In this section, 8 crystals of three elements were searched for one with an effective electron mass of 0.13 mₑ to within 0.02 mₑ. The runs were made one after another with r2SCAN+rVV10 in the unnamed code. All structures used here had first been relaxed with r2SCAN.

Values of the band gap, known for each candidate from earlier work, are given in the table below.

| candidate | structure | band gap (eV) |
|---|---|---|
| AlGa4As5 | R3m | 1.1 |
| AlGa4P5 | R3m | 1.8 |
| AlGa4Sb5 | R3m | 0.5 |
| AlGa4N5 | R3m | 2.5 |
| MgZnSe2 | R-3m | 0.9 |
| Si3Sn9O16 | C222 | 1.5 |
| MnCd3S4 | Pmm2 | 1.5 |
| MnNiF6 | R-3 | 1.9 |

Among crystals of three elements, a larger band gap had mostly gone with a larger effective electron mass in earlier results. The choice of candidates followed this trend.

The first candidate was MnNiF6, whose effective electron mass came out at 4.24 mₑ. As the value was above the target, AlGa4Sb5 was calculated next, having a smaller band gap, 0.5 eV. It gave 0.03 mₑ. Too low a value led to MgZnSe2, whose band gap of 0.9 eV was larger. The calculation gave 0.24 mₑ. At this stage the search was ended, having found no crystal that met the requirement. The guiding rule, applied to the results so far, called for a band gap between 0.5 eV and 0.9 eV. The untried candidates were examined and none lay within those bounds. AlGa4Sb5 had given the nearest result, with 0.03 mₑ.